I sought the strain along [100] under uniaxial stress at which the minimum direct gap of ZnCd3Se4 (Pm) reaches 1.08 eV within 0.01 eV, using r2SCAN calculations in VASP 6.6.1. Calculations can be carried out only at the following settings: 0, +0.8, +1.6 and +2.4 %.

The first run, at 0 %, gave 1.15 eV. Starting from an extreme setting gave a value that was too high. With every remaining setting on one side, +0.8 % was tried next, and the result was 1.12 eV.

From a linear estimate through the last two points, the target should lie at roughly +1.87 %. I chose +1.6 % as the nearest available setting, which gave 1.08 eV. This lies within the tolerance around the target of 1.08 eV, so I ended the search after three runs.